**Biaxial strain in the (001) plane needed for a chosen strain normal to the plane in TiSiO4 (F-43m)**

We looked for the biaxial strain in the (001) plane at which the strain normal to the plane of TiSiO4 (F-43m) comes to 2.1 %, allowing a tolerance of 0.2 %. Each run used PBE in GPAW. Calculations are available only at the following settings: -1.5, -0.75, +0.75 and +1.5 %.

The first run, at +1.5 %, gives -2.3 %. The value so far is too low. Since a crystal that is stretched in a plane usually gets thinner across it, the next setting to try is +0.75 %, which gives -1.1 %.

A straight line through the last two runs reaches the target at about -1.25 %. The nearest available setting is -1.5 %, which gives 2.2 %. That is close enough to the target of 2.1 %, and the search ends.